Target: a volume per atom of 19.2 Å³ (tolerance 0.2 Å³) for LaYCuS4 (I4mm), to be reached by adjusting the pressure. Method PBEsol, code GPAW 26.7.0. Calculations are limited to 0, 5, 10, 15 and 20 GPa.

The search begins at 20 GPa, which gives 16.8 Å³.

Because pressure lowers the volume per atom, a value that is too low calls for a move toward 15 GPa. That run gives 17.4 Å³.

A linear estimate from the last two runs puts the target near 0.0 GPa. The next run is at 0 GPa, the closest setting available, and gives 19.8 Å³.

From the last two runs, a linear estimate gives roughly 3.8 GPa. The closest setting that can be used is 5 GPa. It yields 18.8 Å³.

Result: no setting within tolerance. Best available is 5 GPa at 18.8 Å³. The target of 19.2 Å³ falls between 0 GPa and 5 GPa, and a linear fit between them gives about 3.0 GPa.